I am searching 8 films that contain aluminium for an ionisation energy of 6.317 eV, within 0.070 eV, calculating one candidate at a time with PBE in ABINIT. All geometries come from an earlier relaxation with PBEsol.

Listing the band gap of each candidate, taken from calculations done before:

```
candidate       crystal structure                    film  band gap (eV)
AlN(110)              zinc blende                   9.3 Å          2.632
Sc5AlN6(10-10)               P31m                   5.4 Å          0.928
AlP(110)              zinc blende                   9.7 Å          0.990
AlGa2P3(11-20)               P3m1                   3.9 Å          1.953
AlH3(010)                    Pnnm                  11.0 Å          2.907
Al2O3(0001)                  R-3c                  10.8 Å          4.864
Al3InO6(0001)                   –  9 Å, In at the surface          2.111
Al2Si2O7(001)                C2/c                   4.4 Å          3.797
```

Previous results for films that contain aluminium link a larger band gap with a higher ionisation energy in most cases, and I choose the next candidate with that in mind. Starting with Al2O3(0001), I get an ionisation energy of 6.568 eV. Too high. I moved to AlH3(010), whose band gap is smaller (2.907 eV), and got 6.266 eV. That matches 6.317 eV within tolerance, so I have my crystal.